The aim was to find the pressure that brings the lattice parameter a of Ni2CuSn (F-43m) to 5.890 Å, within a tolerance of 0.003 Å, on the basis of PBEsol calculations carried out in Quantum ESPRESSO. Runs can be carried out only at 0, 1.5, 3, 4.5 and 6 GPa, with no intermediate settings.

The first run, at 6 GPa, gives 5.844 Å. With the current value too low, the choice of the next setting follows from the fact that pressure usually shortens the lattice parameters. Accordingly, 4.5 GPa is calculated next and yields 5.859 Å. According to a linear estimate from the last two runs, the target is reached at about 1.4 GPa. At 1.5 GPa, the closest available setting, we find 5.889 Å. Since this is within the tolerance, the search is complete after three runs.